### Ag3Au3Sb2 (R3m) and pressure: a step-by-step search for a wanted volume per atom

The task is to find the pressure at which Ag3Au3Sb2 (R3m) has a volume per atom of 17.05 Å³, give or take 0.09 Å³. We use PBEsol in SIESTA 5.4.2 and try one setting after another. Only 0, 4, 8 and 16 GPa are available as settings for the runs, and any answer must be chosen from among them.

To get started, we calculate at 0 GPa and obtain 18.89 Å³.

With a value that is too high, we can use what physics tells us to pick the next setting. In this case pressure lowers the volume per atom, which points toward 8 GPa, and that setting gives 17.87 Å³.

If we draw a straight line through the two most recent results, it meets the target near 14.4 GPa. We therefore run at 16 GPa, the closest available setting, and get 17.10 Å³.

This is close enough to 17.05 Å³ to count as a match, so no further runs are needed. In total we made three runs.